The goal is the strain along [111] under uniaxial stress that brings the volume per atom of InTe (rock salt) to 29.858 Å³, within 0.020 Å³. We calculate with r2SCAN in GPAW 26.7.0. Runs exist only at the following settings: -2.4, -1.2, 0, +1.2 and +2.4 %.

The first run, at 0 %, gives 29.970 Å³. Because the value is too high and stretching a crystal usually gives it more volume, the search chooses -2.4 % next. That run returns 29.754 Å³. A linear estimate from the last two runs puts the target near -1.2 %. We run at -1.2 %, the closest setting available, and obtain 29.859 Å³. This value falls within the tolerance of the target, so the search ends here after three runs.

All runs mentioned above appear in the table below, from first to last.

| strain (%) | volume per atom (Å³) |
|---|---|
| 0 | 29.970 |
| -2.4 | 29.754 |
| -1.2 | 29.859 |